On the dependence of the mean nearest-neighbour distance of W3MoO12 (P4/mmm) on pressure

Calculations with LDA, run in VASP, are used to locate the pressure at which the mean nearest-neighbour distance of W3MoO12 (P4/mmm) comes to 1.883 Å, with a tolerance of 0.001 Å. Calculations are available at 0, 3, 6 and 9 GPa and at no other settings.

Starting at 9 GPa gives a value of 1.870 Å. With the current result too low, the next step follows from the fact that pressure usually brings the atoms closer together. That step is 3 GPa, and its value is 1.884 Å. That is close enough to the target of 1.883 Å, so no further run is needed. Between the calculated points, interpolation gives about 3.43 GPa as the setting for exactly 1.883 Å.